For Si3Sn (P-4m2), the question is what strain along [100] under uniaxial stress gives a Poisson's ratio of 0.252, within 0.001. Runs at different settings were calculated in Quantum ESPRESSO 7.5 with PBEsol. Calculations can only be carried out at the following settings: -2.4, -1.6, -0.8 and 0 %.

The search starts at 0 %, where the result is 0.244. Since the first result was too low and it came from the setting at the very end of the range, the search had to move in the only direction left. This led to -0.8 %, which gave 0.248. The last two results suggest, using a straight line, that the target lies at about -1.60 %. The run at -1.6 %, the nearest available setting, gives 0.252. This meets the target of 0.252 within the tolerance, and the search ends.